There are 9 crystals of space group I4_1/amd that contain silicon to choose from. We look for one with an elastic constant C33 of 604 GPa, within 20 GPa. The elastic constant C33 is calculated with MACE-MPA-0 in MACE 0.3.16, one candidate at a time. The mean nearest-neighbour distance of each candidate was calculated earlier. The next table gives these values.

| candidate | mean nearest-neighbour distance (Å) |
|---|---|
| VWSi4 | 2.577 |
| CoPtSi4 | 2.370 |
| HfSiO4 | 1.721 |
| WMoSi4 | 2.610 |
| HfSiS4 | 2.211 |
| ThSiO4 | 1.779 |
| CoPdSi4 | 2.360 |
| NbWSi4 | 2.632 |
| CoRuSi4 | 2.355 |

We know something about crystals of space group I4_1/amd that contain silicon from earlier results. Their mean nearest-neighbour distance and elastic constant C33 mostly rise together. So a candidate with a larger mean nearest-neighbour distance likely has a higher elastic constant C33. We start with WMoSi4. The result is 574 GPa. The last result is too low. We therefore try NbWSi4, whose mean nearest-neighbour distance of 2.632 Å is larger. This gives 591 GPa. The result is close enough to the target. This crystal is the answer.